# A target formation energy among crystals of four elements

The task is to find, among 11 crystals of four elements, a crystal with a formation energy of -2.619 eV/atom, to within 0.100 eV/atom, calculating one candidate at a time with PBEsol in VASP 6.6.1. From earlier calculations we already know the mean nearest-neighbour distance of each candidate, which is listed here:

```
candidate   structure  mean nearest-neighbour distance (Å)
In4SbP2N          R3m                                2.432
Sc2TiNbAg4       Pmm2                                2.853
ZnBe3Se2S2        R3m                                2.165
GaCuAgPt         Pmmm                                2.647
GeSnTeSe          R3m                                2.852
ZrIr2MoSi2     Pmc2_1                                2.473
InAg3Au3Sn      P-6m2                                2.900
SrZr2PbO6       Fm-3m                                2.241
CoCu2AuSn4       P2/m                                2.609
Cd4SiSnO8         I-4                                1.921
LiLaW2O8          I-4                                1.907
```

For crystals of four elements, earlier results show that the mean nearest-neighbour distance and the formation energy mostly rise together, with a larger mean nearest-neighbour distance going along with a higher formation energy, and that guides the search.

Beginning with InAg3Au3Sn, we get a formation energy of -0.089 eV/atom. We're above the target, so we pick ZnBe3Se2S2, whose mean nearest-neighbour distance of 2.165 Å is smaller. That gives -0.841 eV/atom. The value lies above the target. A crystal with a smaller mean nearest-neighbour distance should help, so LiLaW2O8 (1.907 Å) is next, giving -2.560 eV/atom. That settles it: this crystal is the one we were looking for.